Goal: a formation energy of -2.72 eV/atom, within 0.10 eV/atom, among 11 crystals that contain copper. Method PBE+U, program VASP, one crystal per run. Table of candidates with mean atomic mass, known in advance:

```
candidate,structure,mean atomic mass (u)
Na4CrCuF8,P4/mmm,25.7
GdCu10P4,C2/m,61.1
CaNiCuF6,P-31c,30.7
Ni9Cu3O16,P-4m2,34.8
EuZn3Cu2,Pnma,79.2
ZnCrCu2O4,C222_1,38.6
EuInCu5,R-3m,83.5
Cr6Cu2B4O17,Cm,26.0
SrMnCuF6,P-31c,35.6
Gd3Cu8Pb4,P6_3mc,120.6
K8Co2Cu3O10,Cm,34.0
```

Guide for the search: in earlier results for crystals that contain copper, formation energy mostly rises with mean atomic mass, a higher mean atomic mass going with a higher formation energy.

Run 1, ZnCrCu2O4: formation energy -1.32 eV/atom. Too high, so the search moves to a lower mean atomic mass. Na4CrCuF8, with 25.7 u, gives -2.65 eV/atom. This crystal fits. No further candidates checked.